**Selecting a crystal with a set net spin moment per atom from crystals of four elements**

Task: find which of 14 crystals of four elements has a net spin moment per atom of 0.83 μB, within 0.03 μB. The net spin moment per atom is calculated for one candidate at a time with PBE in VASP. The table lists the density of states near the Fermi level for each candidate, taken from earlier calculations.

| candidate | DOS within 0.2 eV of the Fermi level (states/eV per atom) |
|---|---|
| VSnPbC (P3m1) | 0.8 |
| LaScCrGa6 (F-43m) | 0.5 |
| Ba2TiRuO6 (Fm-3m) | 0.2 |
| TiTa2CrN4 (P3m1) | 0.5 |
| La2MnCoSi2 (P-4m2) | 0.9 |
| TaV2MoSe6 (R3) | 0.6 |
| RbVCuN2 (P-4m2) | 0.4 |
| Mn6AlGaC2 (P4/mmm) | 0.8 |
| AlRuBi2O6 (Pmm2) | 0.3 |
| FeNi3Pd3Pt (P-4m2) | 1.3 |
| VCoPt2Si4 (Pm) | 0.6 |
| GaFe3Mo3Ge (Pm) | 0.7 |
| AgRuSO (R3m) | 0.5 |
| ScTaFe3Pt3 (P-4m2) | 0.6 |

Within crystals of four elements, candidates with a higher density of states near the Fermi level have mostly shown a larger net spin moment per atom in earlier results, which directs the selection.

First, AgRuSO is calculated. Its net spin moment per atom is 0.26 μB. The result lies below the target, so the search moves to a higher density of states near the Fermi level. La2MnCoSi2, at 0.9 states/eV per atom, gives 0.14 μB. La2MnCoSi2 runs against the heuristic: its result lies further from the target. Other factors than density of states near the Fermi level matter, so the search continues. Since the value is too low, the next candidate is FeNi3Pd3Pt, whose density of states near the Fermi level is higher (1.3 states/eV per atom). Result: 0.80 μB. With this crystal the target 0.83 μB is met, and the search ends after three runs.